# Candidates from crystals that contain selenium with a prescribed formation energy

The aim of this search is to identify, among 14 crystals that contain selenium, one whose formation energy equals -0.412 eV/atom to within 0.030 eV/atom. Each candidate was calculated individually with UPET 0.3.1 at the PET-OMAD-S level. The table below lists the candidates together with their mean atomic mass, which is known in advance.

```
candidate,structure,mean atomic mass (u)
Cd4HgSeS4,I-4m2,85.74
Cd6Te2Se3S,Cm,99.89
Hg5TeSe4,Imm2,144.64
Zn3Pb3Se5S,P3m1,103.72
Hg2Pb6Se5S3,Pm,133.46
Zn2HgTe2Se,I-4m2,110.92
NaLi7Se4,P-43m,32.29
Cd4TeSe2S,C2/m,95.91
MgZn5Se6,Pmm2,68.75
Na2Se,antifluorite,41.65
Sn2PbSe2S,P3m1,105.77
RuPSe,P2_1/c,70.34
Cd4SeS3,P3m1,78.10
AuSbTeSe,R3m,131.33
```

For crystals that contain selenium, earlier calculations indicate that the formation energy is mostly higher where the mean atomic mass is higher. This relation informed the order in which candidates were examined.

The first candidate is AuSbTeSe, for which the formation energy comes out at -0.076 eV/atom. The value lies above the target. The next candidate, Cd4TeSe2S, has a lower mean atomic mass of 95.91 u and yields -0.418 eV/atom. This crystal is therefore the one sought, and the search ends here.